# Tuning the minimum direct gap of CsRbPtI6 (F-43m) through the biaxial strain in the (111) plane

The question is at which biaxial strain in the (111) plane the minimum direct gap of CsRbPtI6 (F-43m) reaches 0.61 eV, within 0.01 eV. It is answered by r2SCAN calculations in VASP 6.6.1. No settings other than -2.4, -1.6, -0.8 and 0 % are accessible for the runs.

First, −0.8 % is tried. This gives 0.67 eV. The result is too high, and the direction cannot be told from a single run. At −2.4 %, 0.61 eV is then found. With this, the target of 0.61 eV is met within the tolerance, and the search is ended.